The aim was to find, among 14 crystals of three elements, one whose minimum direct gap is 1.97 eV to within 0.20 eV, calculating candidates one after another with mBJ in VASP 6.6.1. Each structure was first relaxed with PBE, and these calculations started from the result.

The candidates and their known mean atomic mass are as follows.

```
candidate          mean atomic mass (u)
Cd5Te3Se2 (I-4m2)                   110
Al5GaN6 (P3m1)                       24
AgBiS2 (R-3m)                        95
Sn2CO6 (C222)                        38
Zn2P2O7 (C2/m)                       28
MgSiN2 (Pna2_1)                      20
Sc3BN4 (Amm2)                        25
Zn5CdS6 (P3m1)                       53
Zr3Si3N8 (R3)                        34
YAgO2 (R-3m)                         57
TaO2F (P4_2/mmc)                     58
TaAlO4 (Pbcn)                        45
HgSiO3 (C2/m)                        55
Ag3BSe3 (R-3c)                       82
```

Among crystals of three elements, a higher mean atomic mass has mostly gone with a smaller minimum direct gap in earlier results, and this guides which candidate to try.

Starting with Cd5Te3Se2, we obtain 1.56 eV. This is too low, so we turned to a crystal with a lower mean atomic mass: AgBiS2, whose mean atomic mass is 95 u, gives 1.83 eV. This is within the tolerance, so the crystal sought has been found after two runs.